## Fermi velocity across crystals of space group Cmmm: searching for a target value

The question is which of 11 crystals of space group Cmmm has a Fermi velocity of 2.87 ×10⁵ m/s, within 0.09 ×10⁵ m/s. The Fermi velocity is calculated with PBE in VASP 6.6.1, one candidate at a time. For each candidate, the volume per atom is known from earlier work. The table lists them.

| candidate | volume per atom (Å³) |
|---|---|
| PtIr3 | 14.78 |
| TiTa | 17.67 |
| TaVSi2 | 14.53 |
| S | 17.13 |
| MgW | 17.11 |
| Fe2CoNi | 11.33 |
| AlCu2Ir | 13.34 |
| ZrTaSi2 | 16.91 |
| ZrTi2O | 15.18 |
| CoNiCu2 | 11.44 |
| AlCoCu2 | 12.28 |

For crystals of space group Cmmm, previous results suggest that the volume per atom and the Fermi velocity tend to rise together. So a candidate with a larger volume per atom is likely to have a higher Fermi velocity as well.

1. I started with MgW, which gives 4.85 ×10⁵ m/s.
2. Too high. A smaller volume per atom should help, so ZrTi2O is next, with a volume per atom of 15.18 Å³, and it gives 2.86 ×10⁵ m/s.

So this crystal is the one, found after two runs.